Locating a chosen formation energy among crystals of four elements

We ask which of 9 crystals of four elements has a formation energy of -1.25 eV/atom, within 0.07 eV/atom. We compute the formation energy for one candidate at a time with PBEsol in VASP.

The table below lists the known mean atomic mass of each candidate.

\begin{tabular}{lrr}
\hline
candidate & structure & mean atomic mass (u) \\
\hline
ZrNiPt2Ge4 & Pm & 103.8 \\
Au2GeSbP & Amm2 & 123.9 \\
Mg6TeSe2S3 & Cm & 44.0 \\
Cs2GeI3Cl3 & R3m & 91.7 \\
Co2Ni2RuSi10 & I4mm & 41.1 \\
Mg2ZnSnO4 & P4/mmm & 37.1 \\
LaScAl2O6 & P4/nbm & 33.4 \\
BaSrMg4Sb4 & P2/m & 80.9 \\
In3AgSe2N2 & P-4m2 & 79.8 \\
\hline
\end{tabular}

Previous results on crystals of four elements indicate that the formation energy is mostly higher where the mean atomic mass is higher. The search relies on this trend.

We start with ZrNiPt2Ge4, which gives -0.45 eV/atom. Since the value is above the target, we try In3AgSe2N2, with a lower mean atomic mass of 79.8 u. This gives -0.11 eV/atom. Contrary to the trend, In3AgSe2N2 takes us further from the target. This shows that the mean atomic mass does not decide everything. We continue. Since the value is above the target, we try Mg6TeSe2S3, with a lower mean atomic mass of 44.0 u. This gives -1.23 eV/atom. It matches -1.25 eV/atom within the tolerance. The search ends after three runs.